We look for the pressure at which CdSe (wurtzite) has a shortest interatomic distance of 2.57 Å, within 0.01 Å. The runs use PBEsol in the unnamed plane-wave code. The calculations are restricted to the settings -2, -1, 0, 0.9, 2.1, 4.5, 9, 15, 22.5 and 30 GPa.

The search begins at 0 GPa, where the value is 2.63 Å. The value so far is too high. Since pressure usually brings the atoms closer together, the next run uses 2.1 GPa. It gives 2.60 Å. A line through the last two points meets the target at about 4.20 GPa. The run at 4.5 GPa, the nearest setting, yields 2.57 Å. The result lies within the tolerance, and the search stops here, after three runs.